Which strain along [100] under uniaxial stress gives HfO2 (P2_1/c) the minimum direct gap I wanted

I wanted to find the strain along [100] under uniaxial stress at which HfO2 (P2_1/c) has a minimum direct gap of 4.13 eV, give or take 0.01 eV, and used PBE in VASP to get there. Keep in mind that I can only compute at -3, -1.5, 0, +1.5 and +3 %.

I started at 0 % and got 4.10 eV. The value is below the target, and with a single point I can't tell the direction, so I tried -1.5 % next, which gives 4.14 eV.

That meets the target: at -1.5 % I get 4.14 eV, after two runs in total. I'd expect exactly 4.13 eV at around -1.13 %, interpolating between the runs.